A target minimum direct gap among crystals of space group P-6m2

Out of 8 crystals of space group P-6m2, one with a minimum direct gap of 1.0 eV is sought, within 0.1 eV. Each candidate is calculated in turn with LDA in FLEUR MaX-R8.1. The structures come from an earlier relaxation with r2SCAN. For each candidate, the mean atomic mass is already available:

```
candidate	mean atomic mass (u)
SiGe	50.36
Al2AgAuO4	52.85
Al2CuAgO4	36.17
Pb4Se3S	137.22
CsZnP	76.42
CsZnSb	106.68
InAlN2	42.45
Y5GaN6	49.86
```

In crystals of space group P-6m2, as earlier results show, the minimum direct gap mostly falls as the mean atomic mass rises: a higher mean atomic mass goes with a smaller minimum direct gap. This guides the search.

1. For a start, SiGe is taken. Its minimum direct gap is 0.4 eV.
2. Since the value is too low, Al2CuAgO4 is chosen next for its lower mean atomic mass, 36.17 u. It gives 1.9 eV.
3. Joining the last two results by a straight line suggests a mean atomic mass of about 44.68 u. InAlN2, at 42.45 u, is the nearest remaining candidate and gives 1.3 eV.
4. By a linear estimate from the last two results, the target lies near a mean atomic mass of 45.59 u. The closest candidate left is Y5GaN6 (49.86 u). It gives 1.0 eV.

This crystal meets the target, which ends the search after four runs.